The aim was to find the pressure at which the band gap of ZnBeS2 (P-4m2) reached 3.985 eV, within 0.008 eV. This was determined by calculations with HSE06+D3(BJ) in VASP. The geometries used here came from an earlier relaxation with PBEsol. The runs were restricted to the following settings: 0, 1.5, 3 and 6 GPa.

A first calculation at 6 GPa yielded 3.909 eV. At the outermost setting, the first run had returned a value below the target. The search continued on the one remaining side with 3 GPa, which gave 3.991 eV. The target of 3.985 eV was thereby met within the tolerance, and the search ended after two runs. By interpolation between the runs, a result of exactly 3.985 eV would correspond to about 3.22 GPa.